For 15 crystals of space group I4mm, the density of states near the Fermi level is calculated successively with PBEsol in CP2K until one is found with a value of 0.163 states/eV per atom, within 0.020 states/eV per atom. Earlier calculations provide the volume per atom of each candidate, as listed in the following table.

```
candidate   volume per atom (Å³)
LaCo2SiGe                 16.315
NbW2Si3Ge3                14.708
LaIrSi3                   18.009
CeZnCuO4                  12.058
ZrWSe5                    40.507
CeCdCuO4                  12.547
CoW2Si3Ge3                13.844
SrPtSn3                   26.853
SrPtSi3                   18.287
WSnSe5                    46.234
LaGa3Rh                   19.535
TiWSe5                    37.128
HfW2Si3Ge3                15.092
CoNiRuSi6                 13.473
SrPtGe3                   20.800
```

For crystals of space group I4mm, the volume per atom and the density of states near the Fermi level have been found to rise together in most cases, which informs the selection of the next candidate. For SrPtGe3, the first candidate, the density of states near the Fermi level is found to be 0.312 states/eV per atom. The value lies above the target. The next candidate is therefore CeZnCuO4, with a smaller volume per atom of 12.058 Å³, and its calculation yields 0.168 states/eV per atom. This crystal is therefore the one sought, and the search concludes.